One of 11 crystals that contain cadmium is to be identified whose effective hole mass comes to 0.91 mₑ, within 0.03 mₑ. The candidates are calculated in turn with PBE in VASP 6.6.1. The following table lists the candidates together with their minimum direct gap, taken from earlier calculations.

\begin{tabular}{lr}
\hline
candidate & minimum direct gap (eV) \\
\hline
Mg3Zn2CdTe6 (Pm) & 1.18 \\
Zn2BeCdTe2Se2 (Cmm2) & 1.12 \\
CdSe (zinc blende) & 0.49 \\
Zn4CdSe5 (I-4m2) & 0.93 \\
MgZn2CdSe4 (P-42m) & 1.23 \\
LuAlCdC2 (P-4m2) & 1.19 \\
Y2CdS4 (I-42d) & 1.81 \\
ZnCd5Se5S (Pm) & 0.51 \\
Mg2ZnCdTe4 (Pm) & 1.39 \\
Y2CdSe4 (spinel) & 0.62 \\
Sc2Zn2CdO6 (R3m) & 1.28 \\
\hline
\end{tabular}

In earlier results for crystals that contain cadmium, the minimum direct gap and the effective hole mass mostly rise together, a larger minimum direct gap corresponding to a larger effective hole mass. This trend directs the search.

Starting with CdSe, one obtains 0.14 mₑ.

Too low a result calls for a larger minimum direct gap. The candidate Mg2ZnCdTe4, at 1.39 eV, gives 0.31 mₑ.

Since the value is too low, the search moves to a larger minimum direct gap and takes Y2CdS4 (1.81 eV), which yields 0.90 mₑ.

Since this crystal matches the target of 0.91 mₑ, the search concludes with it.